Using PBE+D3(BJ) in Quantum ESPRESSO, runs on PbF4 (I4/mmm) are made at several values of pressure until the minimum optical phonon frequency comes to 93.0 cm⁻¹, within 2.0 cm⁻¹. No settings other than 0, 2, 4 and 8 GPa could be computed in this series.

At 8 GPa, the result was 75.8 cm⁻¹. Since the first run already sat at the end of the range and fell short of the target, the only settings left to test are on the opposite side. Setting 2 GPa was taken next and gave 101.5 cm⁻¹.

The last two results, joined by a straight line, indicate roughly 4.0 GPa. At 4 GPa, the closest setting, the result was 94.3 cm⁻¹. The target is thus met within the tolerance, and the search concludes.